For Li2Se (antifluorite), we search for the strain along [111] under uniaxial stress that gives a mean nearest-neighbour distance of 2.5718 Å within 0.0020 Å. The calculations use PET-MAD-S 1.6 in UPET. Calculations are possible at -2, -1, 0, +1 and +2 % and at no intermediate or further settings.

At -2 %, the first run yields 2.5519 Å. The value so far is too low. Since stretching a crystal usually moves its atoms apart, the next run moves to 0 %, which gives 2.5914 Å. Drawing a straight line through the last two results, we expect the target at about -1.0 %. The nearest setting, -1 %, yields 2.5713 Å. This lies within the tolerance of the target, so the search ends.